Looking for a target basal-plane lattice thermal conductivity at 300 K among crystals of space group I-4m2

Goal: among 13 crystals of space group I-4m2, find one whose basal-plane lattice thermal conductivity at 300 K is 9.87 W/(m K), allowing 2.00 W/(m K) either way. We run PET-OMat-S in UPET 0.3.1 for one candidate at a time.

Here are the candidates with their known mean atomic mass:

```
candidate  mean atomic mass (u)
MgCd2Te3                 105.32
AlGa2AsP2                 50.55
Zn2CdS3                   56.56
Al2In3As5                 77.30
Al2InP2N                  40.79
In3SbP2                   88.03
Al2InAsP2                 50.94
Al2InN3                   35.13
Al2In3Sb5                100.72
Zn3TeS2                   64.64
Zn2CdSeS2                 64.38
In3P2N                    70.07
Ga2InP3                   57.86
```

For crystals of space group I-4m2, earlier results suggest that the mean atomic mass and the basal-plane lattice thermal conductivity at 300 K tend to move in opposite directions: a higher mean atomic mass mostly means a lower basal-plane lattice thermal conductivity at 300 K. That guides which candidate to try. The first candidate is AlGa2AsP2, and its basal-plane lattice thermal conductivity at 300 K comes out as 28.16 W/(m K). That is too high, so we pick a crystal with a higher mean atomic mass next: Zn3TeS2, whose mean atomic mass is 64.64 u. It gives 10.08 W/(m K). So this crystal matches within the tolerance, and the search stops here.